This memo tracks a search: for ZnS (R3m), what biaxial strain in the (0001) plane brings the density to 4.25 g/cm³ within 0.01 g/cm³? Each run uses PBEsol in VASP 6.6.1. We can run the calculations at -0.8, 0, +0.8 and +1.6 % and at no other settings.

First up is 0 %, giving 4.20 g/cm³. So far the result is too low. We know that stretching a crystal usually lowers its density, so that points to −0.8 % as the next setting. It gives 4.25 g/cm³. The search ends here, since this is within the tolerance. Total: two runs.